Matching a required band gap within a set of crystals of four elements

This search looked for a crystal among 13 crystals of four elements whose band gap was 6.46 eV to within 0.10 eV. Each candidate was calculated separately with mBJ in VASP. All structures used here had been relaxed beforehand with PBEsol.

The table below gives the known mean atomic mass of each candidate.

| candidate | mean atomic mass (u) |
|---|---|
| Cd2SiSnO6 (R3) | 46.8 |
| ZnCd3Te2Se2 (Pm) | 102.0 |
| ZrHfPb2O6 (P4/mmm) | 78.0 |
| LiSnNO (Pca2_1) | 38.9 |
| Na2TaNO6 (R32) | 33.7 |
| CsKMg2F6 (Fm-3m) | 33.5 |
| LaY3Al4O12 (Im-3m) | 35.3 |
| Si3Ge2SnN8 (C2) | 32.9 |
| RbK2TaO8 (I-4) | 39.4 |
| BaSrTi2O6 (Imm2) | 41.7 |
| Li4SiGeO6 (Cm) | 18.7 |
| KNaI2O8 (R-3m) | 37.0 |
| Sr3HfTi2O9 (P-3m1) | 45.4 |

Candidates were picked using a trend seen in earlier results for crystals of four elements, where those with a higher mean atomic mass mostly showed a smaller band gap.

Starting with Si3Ge2SnN8, the result was 3.46 eV. The result was below the target, so the next candidate had a lower mean atomic mass. This was Li4SiGeO6 (18.7 u), which gave 6.48 eV. Its result lay close enough to the target of 6.46 eV, so this was the crystal that was looked for.